### Zn2Hg2Te3Se (Pm): setting the in-plane stress by biaxial strain in the (001) plane

For Zn2Hg2Te3Se (Pm), the biaxial strain in the (001) plane is varied until the in-plane stress reaches 0.6 GPa, within 0.2 GPa. Each value comes from PBE in VASP 6.6.1. Runs are restricted to -2, -1, +1 and +2 %, and no other settings can be requested.

The search begins at -1 %, with a result of -0.8 GPa. The current result is too low, and more stretching needs more tensile stress. The search therefore moves to +1 % and obtains 0.7 GPa. That is close enough to the target of 0.6 GPa, and no further runs are needed. By interpolation, the setting for exactly 0.6 GPa is about +0.87 %.